This section searches 13 crystals of 5 elements for a crystal with a formation energy of -2.91 eV/atom, allowing a deviation of 0.10 eV/atom. Calculations with PBEsol in SIESTA 5.4.2 are carried out for one candidate after another.

Values of the volume per atom for the candidates are known from earlier calculations and are collected below.

```
candidate,structure,volume per atom (Å³)
Ga2InSbAsP,Pmn2_1,25.8
MgZnCdHgTe4,Aem2,32.8
NaLi3AgBr2Cl3,Imm2,20.2
Mg3ZnCd2Se3S3,Cm,24.7
NaLi2Sc3N3Cl3,Cm,14.7
LaTiTaNbO8,P2,12.4
ZnCdSiGeO6,R3,10.2
ScAl4Ga2InP8,Pm,21.8
AlGaIn3As2P3,Cm,24.7
SrCaZrRuO6,Pmmm,12.7
Zn2Co2Ru2SiGe,P-4m2,12.1
BaSrTiSnO6,F-43m,13.1
ZnCu2SnSe3S,Cm,22.1
```

Earlier results for crystals of 5 elements show that those with a larger volume per atom mostly have a higher formation energy. This guides the choice of candidates. The first candidate is LaTiTaNbO8, whose formation energy comes out as -3.08 eV/atom. Since the result is below the target, a crystal with a larger volume per atom is chosen next. This is BaSrTiSnO6, whose volume per atom is 13.1 Å³, and its result is -2.94 eV/atom. This is close enough to the target of -2.91 eV/atom, and the search among the crystals ends here.